### Pressure needed for a chosen lattice parameter c in TiSe2 (CdI2 type)

The lattice parameter c of TiSe2 (CdI2 type) should come to 5.725 Å, within 0.005 Å. I search over the pressure, with LDA in GPAW. My choice is limited to 0, 0.5, 1, 1.5 and 2 GPa.

At 0 GPa the result is 5.783 Å. I need to correct a value that is too high. Given that pressure usually shortens the lattice parameters, the setting to try is 0.5 GPa. It yields 5.754 Å.

A linear estimate gives about 1.00 GPa. I take 1 GPa, the nearest setting, and get 5.727 Å. That meets the target of 5.725 Å, and I end the search.